Among 8 crystals with the zinc-blende structure that contain nitrogen, one with a maximum zone-centre phonon frequency without LO shift of 647 cm⁻¹, within 6 cm⁻¹, was to be found. Candidates were calculated one at a time with PBEsol in Quantum ESPRESSO 7.5. Listed below is the bulk modulus of each candidate, taken from earlier calculations.

| candidate | bulk modulus (GPa) |
|---|---|
| ScN | 149.16 |
| HfN | 207.38 |
| InN | 136.02 |
| BN | 385.62 |
| FeN | 300.83 |
| AlN | 200.87 |
| TiN | 215.87 |
| GaN | 187.47 |

In the search, use was made of earlier results for crystals with the zinc-blende structure that contain nitrogen, which show that a higher maximum zone-centre phonon frequency without LO shift is mostly found together with a higher bulk modulus. For TiN, the first candidate, the maximum zone-centre phonon frequency without LO shift came out as 566 cm⁻¹. Too low, so the search moved to a higher bulk modulus, choosing FeN at 300.83 GPa. It gave 650 cm⁻¹. The target of 647 cm⁻¹ is met within the tolerance, so this crystal is the one that was sought.